So here's the problem: of 17 crystals that contain nitrogen, which one has a band gap of 0.560 eV, to within 0.100 eV? We'll compute the band gap one candidate at a time, with LDA in SIESTA. We took the structures as relaxed with PBE and then ran the calculations on them.

Here's the mean atomic mass of each candidate, known before we start.

```
candidate         mean atomic mass (u)
Ta2W3N5 (P-6m2)                     98
Ta2NbN3 (Pmc2_1)                    83
Y2Sc2InN5 (R3m)                     45
Al3BN4 (P3m1)                       18
Ti2CN (P4/mmm)                      30
NbN (I4_1md)                        53
Y3Ga2N5 (R-3m)                      48
Sc4AlInN6 (C2/m)                    34
TaVN2 (P3m1)                        65
NbMo2CN2 (P3m1)                     54
YAl3N4 (Cm)                         28
AlIn2N3 (Cmc2_1)                    50
Sc3Al2N5 (C2/m)                     26
Ti2NCl (P-6m2)                      36
Ge2SiN4 (P2_1/m)                    33
Al6AsPN4 (Cm)                       27
ZrHfTiN3 (Imm2)                     60
```

Among crystals that contain nitrogen, a higher mean atomic mass has mostly gone with a smaller band gap in earlier results, so we can use the mean atomic mass as a guide.

We start with Ta2W3N5, and its band gap comes out at 0.000 eV. The result is below the target, so we pick a crystal with a lower mean atomic mass, namely Ta2NbN3 at 83 u, and get 0.000 eV. Since that's too low, we look for a lower mean atomic mass. For TaVN2 the mean atomic mass is 65 u, and the result is 0.000 eV. We're under the target, so the next candidate should have a lower mean atomic mass. NbMo2CN2 has 54 u, and it comes out at 0.000 eV. The value is below the target, so we move to Y3Ga2N5, with its lower mean atomic mass of 48 u. It gives 0.428 eV. A straight line through the last two results puts the target at a mean atomic mass of about 46 u. Of the crystals left, Y2Sc2InN5 comes nearest with 45 u, and it gives 0.517 eV. That meets the target of 0.560 eV within the tolerance, so this crystal is the answer. The search took six runs.